Searching films that contain zirconium for a specified density of states near the Fermi level

Among 12 films that contain zirconium, one with a density of states near the Fermi level of 1.156 states/eV per atom to within 0.030 states/eV per atom is sought. Candidates are calculated one after another, using PBEsol in Quantum ESPRESSO 7.5. Earlier calculations give the following values of mean nearest-neighbour distance for the candidates.

| candidate | crystal structure | film | mean nearest-neighbour distance (Å) |
|---|---|---|---|
| ScZr2(111) | – | 8 Å, Zr at the surface | 3.098 |
| ZrTiC2(010) | Pmmn | 6.8 Å | 2.180 |
| ZrN(110) | rock salt | 11.2 Å | 2.208 |
| Zr2N(001) | rutile | 4.9 Å | 2.118 |
| ZrNbN2(11-20) | P-6m2 | 4.6 Å | 2.035 |
| Zr2Ir(101) | I4/mcm | 6.4 Å | 2.652 |
| ZrTi2N3(010) | Immm | 8.7 Å | 2.080 |
| Zr2Ag(001) | I4/mmm | 18.2 Å | 2.968 |
| ZrOs2(10-10) | P6_3/mmc | 9.0 Å | 2.627 |
| ZrNi(010) | Cmcm | 9.9 Å | 2.602 |
| ZrSi(100) | Pnma | 10.4 Å | 2.558 |
| ZrTiSi2(010) | Pmn2_1 | 13.4 Å | 2.501 |

The selection relies on a trend seen in earlier results for films that contain zirconium: a larger mean nearest-neighbour distance mostly accompanies a higher density of states near the Fermi level. The search begins with Zr2N(001), which gives 0.980 states/eV per atom. Since the value falls short of the target, the search moves to a larger mean nearest-neighbour distance and takes ZrN(110) (2.208 Å). Its result is 0.405 states/eV per atom. For ZrN(110), the result departs from the target instead of approaching it. This indicates that the mean nearest-neighbour distance does not account for everything. The search continues nonetheless. With the value too low, the next choice is Zr2Ir(101), whose mean nearest-neighbour distance of 2.652 Å is larger. The calculation gives 1.227 states/eV per atom. A linear estimate from the last two results puts the target near a mean nearest-neighbour distance of 2.614 Å. The nearest remaining candidate is ZrNi(010) (2.602 Å), which yields 0.889 states/eV per atom. With the value too low, the next choice is ZrOs2(10-10), whose mean nearest-neighbour distance of 2.627 Å is larger. The calculation gives 1.151 states/eV per atom. With this result the target of 1.156 states/eV per atom is met within the tolerance, and the search among the crystals ends here.